Which of 10 zinc-doped crystals that contain oxygen has a substitution energy of -1.256 eV, within 0.200 eV? I calculate the substitution energy one candidate at a time with PBE in Quantum ESPRESSO.

I start from the distances to the site's neighbours of the candidates, which earlier calculations provide:

| candidate | crystal structure | defect | mean distance to neighbours (Å) |
|---|---|---|---|
| LaGaO3 | R-3c | Zn-doped, cell of 30 atoms | 2.053 |
| Ga2O3 | R-3c | Zn-doped, cell of 40 atoms | 2.098 |
| LiNiO2 | I4_1/amd | Zn-doped, cell of 32 atoms | 2.047 |
| NaLiAl2O4 | Pc | Zn-doped, cell of 32 atoms | 2.212 |
| Ca2WMoO8 | I-4 | Zn-doped, cell of 24 atoms | 2.485 |
| CdSiO3 | R32 | Zn-doped, cell of 40 atoms | 1.914 |
| AlInCu2O4 | P-3m1 | Zn-doped, cell of 32 atoms | 2.166 |
| ScGaCu2O4 | P-3m1 | Zn-doped, cell of 32 atoms | 2.145 |
| Li2TaNbO6 | R3 | Zn-doped, cell of 40 atoms | 2.197 |
| CdAl2O4 | spinel | Zn-doped, cell of 56 atoms | 2.001 |

Within zinc-doped crystals that contain oxygen, earlier results link a larger distance to the site's neighbours to a higher substitution energy in most cases. I let this steer the search.

Starting with Zn-doped Li2TaNbO6, I obtain 3.099 eV.

That is too high, so I turn to a crystal with a smaller distance to the site's neighbours: Zn-doped CdSiO3, at 1.914 Å. It gives -1.173 eV.

The result is close enough to -1.256 eV. I take this crystal as the answer.